# Search over share of Ga replaced by In for the band gap of AlGa3O6 (Cm)

Target for AlGa3O6 (Cm): band gap of 2.7 eV, tolerance 0.1 eV. The setting varied is share of Ga replaced by In. Calculations use PBE in CP2K. These calculations start from structures relaxed with PBEsol. The available settings are 0, 33.3, 66.7 and 100 %, and no others can be run.

The first calculation, at 33.3 %, returns 2.3 eV.

The value is below target. To find the direction, a second run at 66.7 % gives 1.8 eV.

Straight-line estimate: 7 %. Next run at 0 %, the nearest available, returns 2.7 eV.

This result is close enough to 2.7 eV, and the search ends.